### Search for the strain along [100] under uniaxial stress that gives BaN2 (C2/c) a target volume per atom

The question is at which strain along [100] under uniaxial stress the volume per atom of BaN2 (C2/c) reaches 19.244 Å³, within 0.010 Å³. Calculations with PET-OMat-S in UPET answer it. Calculations can be performed at -3.6, -2.4, -1.2 and 0 % and at no other setting.

The search starts at 0 %. The result is 19.352 Å³. The current value is too high. It is known that stretching a crystal usually gives it more volume. The next setting is chosen on that basis. The run uses -2.4 %. It gives 19.238 Å³. This lies within the tolerance. The search ends after two runs.